Sought: the strain along a shortest lattice vector under uniaxial stress at which GaSe (single layer) has a band gap of 2.46 eV, within 0.01 eV. Calculated with r2SCAN in VASP. The available settings are limited to 0, +0.5, +1 and +1.5 %.

The first run, at +1 %, gives 2.36 eV.

The result lies below the target, and a single run gives no direction. The run at +0.5 % gives 2.41 eV.

A straight line through the last two runs reaches the target at about 0.00 %. The nearest available setting, 0 %, gives 2.46 eV.

That is close enough to the target, so the search stops here.